At which uniaxial strain along z does SrO (rock salt) attain a pressure of 2.5 GPa, within 0.3 GPa? The question was addressed by a series of PBEsol calculations in the unnamed plane-wave code. No settings other than -2.5, -1.5, -1, -0.5, +0.5, +1, +1.5, +2 and +3 % are accessible in the calculations.

An initial calculation at -1 % resulted in 1.0 GPa.

It is known that stretching a crystal lowers the pressure in it. Because the current value is too low, -2.5 % was chosen next, and it yielded 2.7 GPa. This is within the tolerance of the target, and the search was ended after two runs.